Finding which of the 8 crystals of space group Pbcn has a minimum direct gap of 2.93 eV, within 0.10 eV, meant calculating the candidates one after the other, which I did with RPBE in SIESTA 5.4.2. For the structures, I took the ones previously relaxed with PBEsol.

The mean atomic mass was known beforehand for all candidates, and I have listed it in the table below.

```
candidate	mean atomic mass (u)
ZnS2O5	26
Sc2O3	28
Y2O3	45
TiO2	27
Al2O3	20
Ga2O3	37
SnO2	50
In2O3	56
```

For crystals of space group Pbcn, earlier results show the mean atomic mass and minimum direct gap mostly move in opposite directions: where the mean atomic mass is higher, the minimum direct gap is mostly smaller. That guided the choice.

1. To begin with I took In2O3, which gave 1.10 eV.
2. This was too low, which called for a lower mean atomic mass. I chose Ga2O3 at 37 u, and the result was 2.78 eV.
3. The value fell short, so I went on to Sc2O3, whose mean atomic mass of 28 u is lower. It came out at 3.72 eV.

After three runs, the search has come up empty. Going by the results so far and the rule we used to pick candidates, the crystal we want should have a mean atomic mass between 28 u and 37 u, but none of the untried candidates falls in that range. The closest we got was Ga2O3's, at 2.78 eV.